**Finding the biaxial strain in the (111) plane at which RbCl (CsCl type) reaches a target static permittivity**

At what biaxial strain in the (111) plane is the static permittivity of RbCl (CsCl type) 9.8, to within 0.1? We find out with PBE calculations in Quantum ESPRESSO. Runs are possible only at 0, +1, +2 and +3 %.

The first try uses +3 % and yields 12.0.
The first run sits at an end of the available range, and its value is too high. This leaves settings on one side only. The next run uses +2 % and gives 10.7.
A straight line through the last two runs reaches the target near +1.3 %. The nearest available setting is +1 %, which gives 9.8.
This lies within the tolerance, so the search ends after three runs.